### In search of the right strain along [0001] under uniaxial stress: the minimum direct gap of GaP (wurtzite)

At which strain along [0001] under uniaxial stress does the minimum direct gap of GaP (wurtzite) come to 0.97 eV, within 0.01 eV? I tried to answer this with LDA calculations in Elk 10.4.9. The structures themselves come from an earlier relaxation with PBEsol. The settings available to me were limited to -2.4, -1.6, -0.8 and 0 %.

At -1.6 %, the result is 1.06 eV. Too high, but a single run does not show which way the value moves. A second run at -2.4 % gives 0.97 eV. So -2.4 % does it, giving 0.97 eV. The search needed two runs.